Using rev-vdW-DF2 in CP2K, I searched for the pressure that gives Ta2C (CdI2 type) a mean nearest-neighbour distance of 2.172 Å, within 0.001 Å. The available settings are 0, 3, 6 and 9 GPa, and I have no runs between them.

At 0 GPa, the first result is 2.185 Å. The last result was too high. Since pressure usually brings the atoms closer together, the target lies toward 6 GPa, and that run gave 2.172 Å. This is within the tolerance, so I stopped after two runs.